At which pressure does the density of LiBS2 (R3m) hit 2.36 g/cm³, within 0.01 g/cm³? We find out by running PBE calculations in VASP. For this study, runs are limited to 0, 2, 4, 6 and 8 GPa, with nothing in between.

First up is 0 GPa, giving 2.22 g/cm³. So far the result is too low. We know that pressure raises the density, so that points to 2 GPa as the next setting. It gives 2.29 g/cm³. From the last two runs, a linear estimate lands at about 4.0 GPa. The closest setting we can use is 4 GPa. Result: 2.36 g/cm³. Close enough to the target of 2.36 g/cm³, so we are done after three runs.